Solution: the share of Mo replaced by W needed for a given density of CoIrMo6 (Pm-3)

We look for the share of Mo replaced by W that brings the density of CoIrMo6 (Pm-3) to 17.2 g/cm³, allowing a deviation of 0.3 g/cm³. Each run uses PET-OMat-S in UPET 0.3.1. Calculations can only be carried out at the following settings: 0, 33.3, 50, 83.3 and 100 %.

Starting at 50 %, we obtain 14.9 g/cm³.

The value is below the target. With only one run, the direction is not yet known, so we try 100 % as well and obtain 18.2 g/cm³.

The linear estimate from the last two runs is about 85 %. The closest setting we can use is 83.3 %, and there the result is 17.1 g/cm³.

Since this value lies within the tolerance, no further run is needed.

The runs described so far are summarised in the following table, in the order they were made.

```
share replaced (%),density (g/cm³)
50,14.9
100,18.2
83.3,17.1
```